The task here is to pick out, from 10 crystals of space group P2_13 that contain sulfur, one with an entropy at 298 K of 28.37 J/(K·mol of atoms) to within 0.30 J/(K·mol of atoms). The entropy at 298 K is calculated one crystal after another, using PET-OMAD-S in UPET 0.3.1.

From earlier calculations, the volume per atom of each candidate is already known:

| candidate | volume per atom (Å³) |
|---|---|
| PdSbS | 19.51 |
| ZrSO | 15.22 |
| SnSO | 15.58 |
| CoAsS | 13.89 |
| PdAsS | 17.39 |
| TiSO | 12.89 |
| NiSbS | 16.77 |
| NiAsS | 14.76 |
| HfSO | 14.89 |
| CoSbS | 15.92 |

For crystals of space group P2_13 that contain sulfur, previous results show the entropy at 298 K is mostly higher where the volume per atom is larger. We use this to pick the next candidate.

I started with TiSO, which gives an entropy at 298 K of 19.66 J/(K·mol of atoms).

The result is below the target, so the next candidate should have a larger volume per atom. PdAsS has 17.39 Å³ and comes out at 30.27 J/(K·mol of atoms).

The last two results, joined by a straight line, point to a volume per atom of about 16.58 Å³. Among the candidates left, NiSbS is nearest, with 16.77 Å³, and gives 30.10 J/(K·mol of atoms).

The result is above the target, so the next candidate should have a smaller volume per atom. CoSbS has 15.92 Å³ and comes out at 25.90 J/(K·mol of atoms).

Nothing found after four runs. The goal was 28.37 J/(K·mol of atoms), and the results point to a volume per atom somewhere between 15.92 Å³ and 16.77 Å³. No candidate left to try sits in that range. The nearest value came from NiSbS, with 30.10 J/(K·mol of atoms).